### Finding the pressure for a target density in Nb3CrN4 (Imm2)

The goal is a density of 8.160 g/cm³ for Nb3CrN4 (Imm2), within 0.010 g/cm³. The setting varied is the pressure. Calculations use PBEsol in the unnamed plane-wave code. Runs are possible only at the following settings: 0, 3, 6 and 12 GPa.

The starting setting is 0 GPa. The calculated value there is 8.015 g/cm³. The current value is too low. It is known that pressure raises the density. The search therefore moves to 3 GPa, which gives 8.085 g/cm³. The linear estimate through the two latest points is 6.2 GPa. Rounded to an available setting, this is 6 GPa. The calculation there gives 8.154 g/cm³. The target of 8.160 g/cm³ is reached within the tolerance. The search stops after three runs.